Which of these 16 crystals that contain carbon has a density of 9.39 g/cm³, within 0.40 g/cm³? I calculated the density one candidate at a time with PBEsol in VASP 6.6.1.

Here is the known mean atomic mass for every candidate:

| candidate | structure | mean atomic mass (u) |
|---|---|---|
| Hf3AlC2 | P6_3/mmc | 98 |
| TaW2Mo2C5 | P3m1 | 80 |
| Al4CN2O | I-42m | 20 |
| Zr2In2CN3 | P4/mmm | 58 |
| Si3C | Imm2 | 24 |
| Ta2NbWC4 | R3m | 86 |
| HfNb4C2N3 | R3m | 62 |
| Si2Ge5C | P-42m | 54 |
| NaCdC12 | P6/mmm | 20 |
| NbSnC2 | R3m | 59 |
| TaMoCN | P4/mmm | 76 |
| Cu4SiCS6 | C2 | 41 |
| Ta5MoC3N3 | Imm2 | 90 |
| TiTa3C2 | C2/m | 102 |
| TaNbC | P2/m | 95 |
| GeC | WC type | 42 |

The choice leans on earlier results for crystals that contain carbon, where a higher mean atomic mass has mostly meant a higher density. NaCdC12 goes first and comes out at 2.57 g/cm³. That's too low, so next is a crystal with a higher mean atomic mass: HfNb4C2N3, at 62 u. It gives 9.38 g/cm³. This result fits, so this crystal is the answer and the search ends.